I want to find the biaxial strain in the (010) plane at which the minimum direct gap of NaHO (Pbcm) reaches 5.166 eV, within 0.009 eV, using HSE06@PBE calculations in GPAW. The crystal structures had been relaxed with PBEsol before these calculations. The settings open to me are -0.75, 0, +0.75 and +1.5 %, and nothing else.

I started at 0 % and got 5.214 eV. Above target. One run is not enough to choose a direction, so next is +0.75 %, giving 5.165 eV.

Close enough to 5.166 eV. Search done. Exactly 5.166 eV would come at about +0.735 %, interpolating between runs.